Which of the crystals that contain zinc has the wanted mean nearest-neighbour distance

We search 12 crystals that contain zinc for one with a mean nearest-neighbour distance of 2.2748 Å, within 0.0200 Å. One candidate at a time is calculated with PBE+D3(BJ) in VASP.

Below, the candidates are listed together with their mean atomic mass, which is known beforehand.

| candidate | structure | mean atomic mass (u) |
|---|---|---|
| ZnCl2 | I-42d | 45.4 |
| ZnS | NiAs type | 48.7 |
| Zn2NCl | P3m1 | 45.1 |
| MgZnO2 | R-3m | 30.4 |
| ZnS | R3m | 48.7 |
| ZnB2I8 | P-3m1 | 100.2 |
| Zn3Bi2S2Cl8 | C2/m | 64.1 |
| Zn2SO4 | P2/c | 32.4 |
| Zn2TeS | P3m1 | 72.6 |
| ZnCdBr2Cl2 | Cm | 68.1 |
| Zn8Se3S5 | P3m1 | 57.5 |
| ZnHgI4 | P-4m2 | 128.9 |

To decide which candidate to try, we use what is known about crystals that contain zinc. Earlier results show that those with a higher mean atomic mass mostly have a larger mean nearest-neighbour distance.

The first calculation is for Zn3Bi2S2Cl8 and gives 2.5521 Å.

This is too high, so the next candidate should have a lower mean atomic mass. We take Zn2SO4, whose mean atomic mass is 32.4 u. It gives 1.6656 Å.

Linear estimate from the last two results: mean atomic mass about 54.2 u. The nearest remaining candidate, Zn8Se3S5 at 57.5 u, gives 2.3541 Å.

The value exceeds the target, so a crystal with a lower mean atomic mass comes next. For ZnS (NiAs type), with 48.7 u, the result is 2.5278 Å.

Against the expected tendency, ZnS (NiAs type) moved the result away from the target. The mean atomic mass alone does not determine the outcome. The search goes on. To lower the result, we choose a lower mean atomic mass. The candidate Zn2NCl (45.1 u) gives 2.0546 Å.

The result is below the target. The next choice is a crystal with a higher mean atomic mass: ZnCl2, at 45.4 u. It gives 2.2875 Å.

The result lies within the tolerance around the target, which makes this crystal the answer to the search.